## Tuning the density of In2Co (Fddd) by pressure

We want to find the pressure at which In2Co (Fddd) has a density of 9.43 g/cm³, to within 0.04 g/cm³. The calculations are done with r2SCAN in the unnamed plane-wave code. No settings other than 0, 2.5, 5, 7.5 and 10 GPa can be used for a run.

We begin with 0 GPa, which yields 8.86 g/cm³. Known from physics: pressure raises the density. With the current value too low, the search moves to 2.5 GPa and obtains 9.07 g/cm³. From a linear estimate through the two most recent runs, the target should lie at about 6.8 GPa. The next run is at 7.5 GPa, the nearest available setting, and gives 9.45 g/cm³. This lies within the tolerance around the target of 9.43 g/cm³, so the search ends after three runs.